## Which strain along [11-20] under uniaxial stress gives the wanted density for Hf2TiNb3N6 (P3m1)

The density of Hf2TiNb3N6 (P3m1) should come to 9.900 g/cm³, within 0.009 g/cm³. The question is which strain along [11-20] under uniaxial stress achieves this. Runs with PET-OMAD-S in UPET 0.3.1 are used to find out. The search is limited to -1.5, 0, +1.5 and +3 %. Runs cannot be made at any other setting.

The search starts at -1.5 %. The result is 10.079 g/cm³. So far the result is too high. Since stretching a crystal usually lowers its density, the search moves to +1.5 %. That run gives 9.962 g/cm³. A linear estimate from the last two runs points to about +3.1 %. The closest setting that can be used is +3 %. The result there is 9.904 g/cm³. This is within the tolerance. The search ends.